**Ti (hcp): the thickness of a film with (0001) faces that gives a wanted density of states near the Fermi level**

We searched for the thickness of a film with (0001) faces that brings the density of states near the Fermi level of Ti (hcp) to 1.38 states/eV per atom within 0.03 states/eV per atom, using RPBE in Quantum ESPRESSO 7.5. Prior to these runs, each structure was relaxed with PBE. The possible settings are 4.6, 9.3, 13.9 and 18.6 Å, and no others.

The first run, at 4.6 Å, gives 2.09 states/eV per atom. Since the first run was already at an end of the range and came out too high, all remaining settings lie on one side. 9.3 Å is next and gives 1.74 states/eV per atom.

Still short of the target after the last step, we go further to 13.9 Å, which yields 1.52 states/eV per atom. The last step went the right way but not far enough, so the next run is at 18.6 Å. It gives 1.40 states/eV per atom. That matches 1.38 states/eV per atom within tolerance, so the search stops here, after four runs.